Tuning the volume per atom of AgGaS2 (I-42d) by share of Ga replaced by Al

The workflow varies the share of Ga replaced by Al for AgGaS2 (I-42d). It stops when the calculated volume per atom is within 0.020 Å³ of 21.721 Å³. All runs use HSE06 in VASP. The available settings are limited to 0, 25, 50, 75 and 100 %.

The starting setting is 100 %. The calculated value there is 21.358 Å³. With 75 %, the second run gives 21.440 Å³. It is chosen because the first run, made at the end of the range, gave a value that is too low. Only one side of the range was left to search. The value approached the target but did not reach it. The setting is moved further, to 25 %. There the value is 21.618 Å³. The direction was right, but the step was too small. A run at 0 %, further along, follows. The result is 21.721 Å³. The target of 21.721 Å³ is reached within the tolerance. The search stops after four runs.